Tuning the density of Al2NiCu (P4/mmm) by biaxial strain in the (100) plane

At which biaxial strain in the (100) plane does Al2NiCu (P4/mmm) have a density of 5.947 g/cm³? Tolerance 0.005 g/cm³. Runs use PBEsol in VASP. Settings are limited to -1, -0.5, 0, +0.5 and +1 %. Other values cannot be run.

Started at 0 %. Result: 5.963 g/cm³.

So far the value is too high. We know that stretching a crystal usually lowers its density. That points to +0.5 %, which gives 5.938 g/cm³. No setting meets the target. The target of 5.947 g/cm³ lies between the results for 0 % and +0.5 %. Neither result is within the tolerance. The closest is +0.5 %, with 5.938 g/cm³. A straight line between the two results reaches 5.947 g/cm³ at about +0.32 %.